Using r2SCAN in the unnamed code, I calculate the band gap of 14 crystals of space group I-4m2 one at a time until one gives 3.89 eV within 0.20 eV.

I list below the formation energy of each candidate, as known from earlier calculations.

| candidate | formation energy (eV/atom) |
|---|---|
| CsRbCuBr4 | -1.35 |
| Hf2SiGeO8 | -3.12 |
| Si3Ge5Sn2 | 0.07 |
| ZrTi2WGe4 | -0.25 |
| ZrTi2WC4 | -0.77 |
| LuScTa2O8 | -3.31 |
| TiSnO4 | -2.52 |
| BaMgSi3 | -0.17 |
| SiGeSn2O8 | -1.99 |
| Cd3Hg2SeS4 | -0.59 |
| GeBi2Te2S2 | -0.06 |
| InCuAg2 | 0.03 |
| SrNiWAs2 | -0.50 |
| PtGe | -0.03 |

In earlier results for crystals of space group I-4m2, the band gap mostly falls as the formation energy rises, so a higher formation energy points to a smaller band gap. I picked candidates on that basis.

I start with BaMgSi3, whose band gap comes out at 0.00 eV.

Too low, so next comes Hf2SiGeO8 with a lower formation energy of -3.12 eV/atom, giving 5.69 eV.

Drawing a straight line through the last two results, I expect the target at a formation energy of about -2.19 eV/atom. SiGeSn2O8, with -1.99 eV/atom, is nearest and gives 2.52 eV.

A straight line through the last two results puts the target at a formation energy of about -2.48 eV/atom. Of the remaining candidates, TiSnO4 comes nearest (-2.52 eV/atom), and it gives 2.77 eV.

I am ending the search without a match. From the results so far and the rule that guided the search, the crystal I want should have a formation energy between -3.12 eV/atom and -2.52 eV/atom, but none of the untried candidates falls in that range. The closest result was that of TiSnO4, at 2.77 eV.